We want the share of Pd replaced by Pt at which the maximum atomic spin moment of CrPd4 (I4/m) reaches 2.903 μB, within 0.070 μB. PBEsol calculations in the unnamed plane-wave code answer this. Our data set gives results at 0, 25, 62.5, 75 and 100 % only.

The search starts at 100 %, with a result of 1.469 μB. With the first run placed at the extreme end of the range and its result too low, the search could only move in one direction. 62.5 % was therefore tried next, giving 2.352 μB.

A straight line through the last two runs reaches the target at about 39 %. The nearest available setting is 25 %. It gives 2.686 μB. Fit a straight line to the last two points. It predicts the target at about 1 %. At 0 %, the nearest setting, we obtain 2.891 μB. That is close enough to 2.903 μB, and we stop here after four runs.